This entry seeks the pressure at which CdAu3 (Cu3Au type) has a density of 17.05 g/cm³. A deviation of 0.07 g/cm³ is accepted. The runs use PBE in VASP 6.6.1. The permitted settings are 0, 3, 6 and 12 GPa. Runs at other settings are not possible.

The search starts at 0 GPa. The value there is 15.72 g/cm³. It is known that pressure raises the density. The value reached so far is too low. The next run therefore uses 3 GPa. Its result is 16.10 g/cm³. A straight line through the last two runs reaches the target at about 10.5 GPa. The nearest available setting is 12 GPa. It gives 17.05 g/cm³. This value counts as a match for the target of 17.05 g/cm³. The search ends here.

The table below lists all runs in the order in which they were made.

```
pressure (GPa)  density (g/cm³)
0                         15.72
3                         16.10
12                        17.05
```